# Looking through crystals of four elements for a given band gap

Among 8 crystals of four elements, I searched for one with a band gap of 1.118 eV, to within 0.040 eV, calculating candidates one by one with HSE06+D3(BJ) in VASP. Before these calculations I relaxed the structures with rev-vdW-DF2. The mean atomic mass is already known for every candidate and is listed below.

```
candidate         mean atomic mass (u)
Si2Sb2Te3S3 (P1)                 77.87
GaInTeSe2 (Cm)                   94.02
GaBiTeSe2 (Cm)                  112.85
SiSbTe2S (P1)                    87.42
Bi2TeSeS (C2/m)                 131.32
P2TeSeS (C2/m)                   60.12
Si2Sb2TeS5 (P1)                  58.76
Sb2TeSeS (C2/m)                  96.43
```

Among crystals of four elements, a higher mean atomic mass has mostly gone with a smaller band gap in earlier results, so I let that guide which candidate to try. The first run, on Bi2TeSeS, gives 0.647 eV. The value falls short, so the next candidate is GaBiTeSe2, with the lower mean atomic mass of 112.85 u. I get 0.824 eV. The last two results define a straight line that reaches the target at a mean atomic mass of about 82.17 u. Of the candidates not yet calculated, Si2Sb2Te3S3 (77.87 u) is closest, and its result is 1.127 eV. The result is close enough to 1.118 eV, which makes this the crystal I was after.